**Finding the strain along [110] under uniaxial stress at which Co3PdPt2 (P4/mmm) reaches a given density**

Using SevenNet 0.13.0 and SevenNet-l3i5, we sought the strain along [110] under uniaxial stress at which the density of Co3PdPt2 (P4/mmm) comes to 13.785 g/cm³, with a tolerance of 0.005 g/cm³. No setting other than -1.6, -0.8, 0, +0.8 and +1.6 % can be run.

Starting at -1.6 %, we obtain 13.805 g/cm³. The current value is too high. Stretching a crystal usually lowers its density, so -0.8 % is the next choice, and it gives 13.783 g/cm³. That is within tolerance, so no further run is needed. The search took two runs. An interpolated setting of about -0.873 % would give exactly 13.785 g/cm³.